## Search for a given formation energy in crystals that contain titanium

The search covers 9 crystals that contain titanium for a formation energy of -3.0480 eV/atom, within 0.1000 eV/atom. Each candidate is run separately with PBEsol in VASP.

Earlier calculations give the mean nearest-neighbour distance of each candidate:

| candidate | structure | mean nearest-neighbour distance (Å) |
|---|---|---|
| SrTiBi2O6 | R32 | 2.0594 |
| TiAlBi2O6 | Fm-3m | 2.0623 |
| Zr3Ti3C2N4 | Pmm2 | 2.1716 |
| Ca2TiGeAs4 | I-4 | 2.5714 |
| TiCo3Cu4 | P3m1 | 2.4761 |
| Zr2HfTiNb2N6 | Amm2 | 2.1778 |
| ZrTiO4 | Pnc2 | 1.9095 |
| Ti4TaW3C4 | Cm | 2.0888 |
| TiB | Pnma | 2.0697 |

Among crystals that contain titanium, those whose mean nearest-neighbour distance is larger have mostly shown a higher formation energy in earlier results. The search uses this as a guide. The search starts with TiB, which gives -0.8873 eV/atom. The result is too high. Next comes SrTiBi2O6, whose mean nearest-neighbour distance is smaller (2.0594 Å). It gives -1.9536 eV/atom. This is too high. The next candidate should have a smaller mean nearest-neighbour distance. ZrTiO4, at 1.9095 Å, gives -3.3233 eV/atom. Outcome: none. By the search rule and the results so far, the mean nearest-neighbour distance should lie between 1.9095 Å and 2.0594 Å. No remaining candidate has a mean nearest-neighbour distance in that interval. The nearest value came from ZrTiO4 (-3.3233 eV/atom).